### Search for the biaxial strain in the (11-20) plane that gives MgSe (wurtzite) a target volume per atom

Target: a volume per atom of 26.49 Å³ for MgSe (wurtzite), within 0.06 Å³, reached by adjusting the biaxial strain in the (11-20) plane. Each run is a PBEsol calculation in GPAW. No settings other than 0, +1.5, +3 and +4.5 % are available for runs.

The search begins at 0 %, which gives 26.14 Å³. So far the result is too low. It is known that stretching a crystal usually gives it more volume. The next setting was therefore +3 %, which gave 26.93 Å³. The last two runs, joined by a straight line, point to about +1.3 %. At +1.5 %, the nearest available, 26.51 Å³ is obtained. This is within the tolerance of the target, and the search ends.

For reference, the runs are tabulated below in the order in which they were made.

| strain (%) | volume per atom (Å³) |
|---|---|
| 0 | 26.14 |
| 3 | 26.93 |
| 1.5 | 26.51 |